We look for the biaxial strain in the (001) plane that brings the mean nearest-neighbour distance of WMoSe2S2 (Pm) to 2.446 Å. A deviation of 0.001 Å is allowed. The method is PBE+D3(BJ), in VASP 6.6.1. Runs are possible only at -1.5, 0, +1.5 and +3 %.

First run: +3 %. Result: 2.466 Å. So far the value is too high. Since stretching a crystal usually moves its atoms apart, we move to +1.5 %. The result is 2.455 Å. A straight line through the last two runs reaches the target at about +0.3 %. The nearest available setting is 0 %. It gives 2.446 Å. That is close enough. The search took three runs.